We look for the strain along [0001] under uniaxial stress that brings the volume per atom of HfB2 (P6/mmm) to 9.791 Å³, with a tolerance of 0.020 Å³, using PET-OMat-S calculations in UPET. Calculations can only be run at the following settings: -3, -1.5, 0, +1.5 and +3 %.

At 0 %, the first calculation gives 9.954 Å³. At this stage the value is too high. We know that stretching a crystal usually gives it more volume, so we move to −3 % and obtain 9.785 Å³. This result is close enough to the target, so no further runs are needed. For exactly 9.791 Å³, interpolation between the runs gives about −2.89 %.